## Which of the films with (110) faces that contain nitrogen has the minimum direct gap I need

Goal: find which of 15 films with (110) faces that contain nitrogen comes to a minimum direct gap of 1.17 eV, within 0.10 eV. I ran PBE in Quantum ESPRESSO 7.5, one candidate after another. From earlier calculations I have the mean nearest-neighbour distance for every candidate:

<table>
<tr><th>candidate</th><th>crystal structure</th><th>film</th><th>mean nearest-neighbour distance (Å)</th></tr>
<tr><td>LaTaN2F2(110)</td><td>Cmc2_1</td><td>7.5 Å</td><td>2.003</td></tr>
<tr><td>AlN(110)</td><td>zinc blende</td><td>10.9 Å</td><td>1.866</td></tr>
<tr><td>Ti2N2O(110)</td><td>Cmc2_1</td><td>5.2 Å</td><td>1.813</td></tr>
<tr><td>BN(110)</td><td>zinc blende</td><td>5.1 Å</td><td>1.485</td></tr>
<tr><td>InN(110)</td><td>zinc blende</td><td>16.1 Å</td><td>2.155</td></tr>
<tr><td>ScN(110)</td><td>rock salt</td><td>6.4 Å</td><td>2.077</td></tr>
<tr><td>YSc2AlN4(110)</td><td>–</td><td>10 Å, Al at the surface</td><td>2.132</td></tr>
<tr><td>YSc2InN4(110)</td><td>–</td><td>10 Å, In at the surface</td><td>2.250</td></tr>
<tr><td>YSc2In2N5(110)</td><td>I4mm</td><td>9.4 Å</td><td>2.243</td></tr>
<tr><td>NbN(110)</td><td>I4_1md</td><td>6.2 Å</td><td>2.135</td></tr>
<tr><td>Al2InN3(110)</td><td>Cmc2_1</td><td>14.7 Å</td><td>1.923</td></tr>
<tr><td>ScAlN2(110)</td><td>P4/mmm</td><td>8.7 Å</td><td>2.079</td></tr>
<tr><td>YSc2GaN4(110)</td><td>–</td><td>10 Å, Ga at the surface</td><td>2.163</td></tr>
<tr><td>Y2Sc2InN5(110)</td><td>I4/mmm</td><td>4.8 Å</td><td>2.207</td></tr>
<tr><td>YN(110)</td><td>rock salt</td><td>6.9 Å</td><td>2.234</td></tr>
</table>

The choice follows a trend seen earlier among films with (110) faces that contain nitrogen, where a larger mean nearest-neighbour distance mostly goes with a smaller minimum direct gap.

The first candidate is BN(110), and its minimum direct gap comes out as 3.33 eV. Since the result is above the target, I picked Al2InN3(110), with a larger mean nearest-neighbour distance of 1.923 Å. Its result is 1.64 eV. Linear estimate: mean nearest-neighbour distance of about 2.045 Å. Nearest candidate left: ScN(110) (2.077 Å), result 1.15 eV. This crystal is the match, and the search is finished after three runs.